The aim is the biaxial strain in the (001) plane at which ZrTiO4 (Pmn2_1) has a volume per atom of 18.76 Å³, within 0.02 Å³. Runs with PBEsol in VASP 6.6.1 are used to find it. Runs are available only at -2, -1, 0, +1 and +2 %.

Starting at 0 % gives a value of 18.83 Å³. So far the value was too high. The next setting, -2 %, lies on the side indicated by the fact that stretching a crystal usually gives it more volume. Its result was 18.52 Å³. The results at -2 % and 0 % bracket the target. At -1 %, between them, the value is 18.76 Å³. The value is close enough to the target, so no further run is needed. The search took three runs.